In this part we want to find which of 13 crystals of three elements has a minimum direct gap of 2.1 eV, within 0.2 eV. The minimum direct gap is calculated for one candidate at a time with PBE in ABINIT. We did not relax the structures in this step. They had already been relaxed with PBEsol. For every candidate the mean atomic mass is already known, and we list it here.

\begin{tabular}{lr}
\hline
candidate & mean atomic mass (u) \\
\hline
InBN2 (P3m1) & 38.41 \\
RbK5I6 (C2/m) & 86.86 \\
Y3GaN4 (Pm) & 49.06 \\
AlGa2Sb3 (P3m1) & 88.62 \\
Cd5Te4S (R3m) & 110.45 \\
Y3AlO6 (R3) & 38.97 \\
Al3InN4 (P3m1) & 31.47 \\
SnC3O8 (C2) & 23.56 \\
CsAuO (Cmcm) & 115.29 \\
Ca2SbCl (P3m1) & 59.34 \\
TiSn3S8 (R-3m) & 55.04 \\
Si2N2O (Cmc2\_1) & 20.04 \\
Al5GaN6 (P3m1) & 24.06 \\
\hline
\end{tabular}

Our choice was guided by earlier results for crystals of three elements, where those with a higher mean atomic mass mostly have a smaller minimum direct gap. For Al5GaN6, our first candidate, we get a minimum direct gap of 3.5 eV. Since this is too high, the next candidate should have a higher mean atomic mass. We chose TiSn3S8 (55.04 u) and got 0.5 eV. The linear estimate from the last two results is a mean atomic mass of about 38.52 u. We chose InBN2, the nearest of those left at 38.41 u, and got 0.9 eV. This is too low, so next we tried a crystal with a lower mean atomic mass: Al3InN4, whose mean atomic mass is 31.47 u. It gives 1.4 eV. We made four runs in total and did not find the crystal we were after. From what we have seen so far, and following the rule that guided the search, its mean atomic mass should be somewhere between 24.06 u and 31.47 u. Unfortunately, no candidate we have not tried yet lies between those two values. The best we managed was 1.4 eV, for Al3InN4.